The task is to find the shear strain between [001] and [100] at which MgZnO2 (P4/mmm) has a minimum direct gap of 2.88 eV, within 0.01 eV. The runs use PBEsol in Quantum ESPRESSO. The setting must be one of 0, +1.5, +3 and +4.5 %, as no other runs are possible.

Run one is made at +4.5 % and gives 2.70 eV. Result of the first run: too low, at an extreme setting. That leaves the settings on one side only. Next: +3 %, which gives 2.77 eV. The straight line through the last two points meets the target near +0.6 %. Next, then, is 0 %, with 2.88 eV. This is within the tolerance, so the search ends here.